**A screen of nitrogen-doped crystals by substitution energy**

The target is a substitution energy of 3.90 eV, within 0.30 eV. There are 16 nitrogen-doped crystals to choose from. Candidates are calculated one by one, using r2SCAN in the unnamed plane-wave code.

The change in volume per atom of every candidate is known from earlier calculations. Here they are.

```
candidate    crystal structure                     defect  change in volume (%)
In2Ni3Se2                 R-3m  N-doped, cell of 28 atoms                 -2.70
AlIn5As2P4                  Cm  N-doped, cell of 36 atoms                 -2.92
K6Si2O7                 P2_1/c  N-doped, cell of 30 atoms                  1.04
K3NbO8                   I-42m  N-doped, cell of 24 atoms                  1.19
Ga3InP4                   Amm2  N-doped, cell of 32 atoms                 -3.13
Cu2GeTeS2                 Imm2  N-doped, cell of 30 atoms                 -3.00
Na2TaNbO6                   R3  N-doped, cell of 30 atoms                  0.78
Ba2ZrTiO6                Fm-3m  N-doped, cell of 40 atoms                  0.56
HfNb3O8                   Immm  N-doped, cell of 24 atoms                  0.12
Ba3SrMo4O16                 P1  N-doped, cell of 48 atoms                  0.35
PaSO              half-Heusler  N-doped, cell of 24 atoms                 -1.56
CaIrO3                    Cmcm  N-doped, cell of 30 atoms                  0.20
ZrTiO4                  Pmc2_1  N-doped, cell of 24 atoms                  0.63
SrTiO3                  I4/mcm  N-doped, cell of 40 atoms                  0.59
SrSnO3                    Imma  N-doped, cell of 40 atoms                  0.75
Ti3C2F                   P-4m2  N-doped, cell of 24 atoms                 -0.60
```

Earlier results cover nitrogen-doped crystals. In them, the substitution energy is mostly higher where the change in volume per atom is larger. This helps decide which candidate to try. The search begins with N-doped Na2TaNbO6. The substitution energy is 5.30 eV. The result is above the target. A crystal with a smaller change in volume per atom is needed. N-doped HfNb3O8 has a change in volume per atom of 0.12 %, and it gives 2.78 eV. Use a straight line through the two latest results. It suggests a change in volume per atom of about 0.41 %. The nearest candidate left is N-doped Ba3SrMo4O16, at 0.35 %. It gives 5.16 eV. That is too high. So the next crystal should have a smaller change in volume per atom. The choice is N-doped CaIrO3, with a change in volume per atom of 0.20 %. It gives 2.99 eV. Consider where the search now stands. Judging by the results and the search rule, the wanted change in volume per atom lies between 0.20 % and 0.35 %. Every candidate still untried falls outside this interval. The best result so far is that of N-doped CaIrO3. It reached 2.99 eV. The search therefore closes without a match.